**Finding the biaxial strain in the (001) plane at which Al2WMo (C2/m) reaches a given volume per atom**

For Al2WMo (C2/m), the biaxial strain in the (001) plane was sought at which the volume per atom equalled 14.770 Å³ to within 0.040 Å³. The runs used r2SCAN in GPAW. The set of settings at which runs could be made was restricted to -2, -1, 0, +1 and +2 %.

The first run, at 0 %, gave 15.193 Å³. The run left the value too high. As stretching a crystal usually gives it more volume, the setting was moved to −1 %, and the result was 14.980 Å³. A linear estimate from the last two runs put the target at about −2.0 %, so the next run was made at the nearest available setting, −2 %. It gave 14.771 Å³. The tolerance was met at this point, and the search ended.